Our aim is a volume per atom of 11.69 Å³ for YSc6InN8 (C2/m), within 0.05 Å³, by choosing the biaxial strain in the (001) plane. We find the right setting through PBEsol calculations done with VASP. The settings open to us are limited to -1.5, 0, +1.5 and +3 %, so only these can be considered.

A first run at 0 % gives a value of 11.79 Å³. We know that stretching a crystal usually gives it more volume. With the current value too high, this points to -1.5 % as the next setting, and the run there gives 11.54 Å³. At this point the search stops. The results for -1.5 % and 0 %, two adjacent settings, enclose the target of 11.69 Å³, but neither is within the tolerance, and no setting lies between them. Of the two, 0 % comes closest with 11.79 Å³. Interpolating linearly, one would expect the target near -0.6 %.